# Finding the share of Zr replaced by Sc at which ZrN (rock salt) reaches a wanted lattice parameter a

Using Quantum ESPRESSO with PBE, we search for the share of Zr replaced by Sc at which the lattice parameter a of ZrN (rock salt) equals 4.5250 Å, allowing 0.0040 Å. Runs can be performed at 0, 25, 50, 75 and 100 %, but not at any intermediate setting.

We start at 100 %, which gives 4.5104 Å. Our first choice was an extreme setting, and its result was too low. All remaining candidates therefore lie on one side, and 75 % comes next, with a result of 4.5273 Å. This matches the target of 4.5250 Å within the tolerance, so the search ends.